**Finding the biaxial strain in the (001) plane that gives C (diamond) a desired maximum zone-centre phonon frequency without LO shift**

We want to find the biaxial strain in the (001) plane at which C (diamond) has a maximum zone-centre phonon frequency without LO shift of 1303.4 cm⁻¹, to within 1.0 cm⁻¹, using PBE calculations in VASP 6.6.1. Calculations are available only at the following settings: -0.5, 0, +0.5 and +1 %.

We begin at 0 % and obtain 1290.6 cm⁻¹. Being below the target, this result calls for a second run to find the trend. At −0.5 % we obtain 1303.5 cm⁻¹. The result lies within the tolerance of the target value, so no further runs are needed.